Calculations with PBE0@PBE in GPAW are used to find, among 12 crystals of three elements, one whose minimum direct gap equals 10.04 eV within 0.30 eV. One candidate is calculated at a time. Prior to these calculations, all structures had been relaxed using PBEsol. The mean atomic mass of each candidate is already known and is listed below.

| candidate | mean atomic mass (u) |
|---|---|
| WMoO6 (Cmm2) | 47.0 |
| Cd3Se3O10 (P2_1) | 45.9 |
| ZrHfS4 (Pc) | 66.3 |
| CaLiAs (P-6m2) | 40.6 |
| Al2GaSb3 (P3m1) | 81.5 |
| AlAgO2 (P6_3/mmc) | 41.7 |
| BPO4 (P3_121) | 17.6 |
| KMgSb (P6_3mc) | 61.7 |
| Ga3In2As5 (C2) | 81.3 |
| CaCd2As2 (P-3m1) | 82.9 |
| LaAlO3 (R-3c) | 42.8 |
| MgSO4 (Cmcm) | 20.1 |

The search draws on a tendency seen in earlier results for crystals of three elements, where those with a higher mean atomic mass mostly have a smaller minimum direct gap.

For Al2GaSb3, the first crystal calculated, the minimum direct gap is 1.74 eV. This result is too low. A crystal with a lower mean atomic mass is therefore next. This is BPO4, with a mean atomic mass of 17.6 u. It gives 10.19 eV. This value lies within the tolerance, which identifies the crystal sought. The search stops after two runs.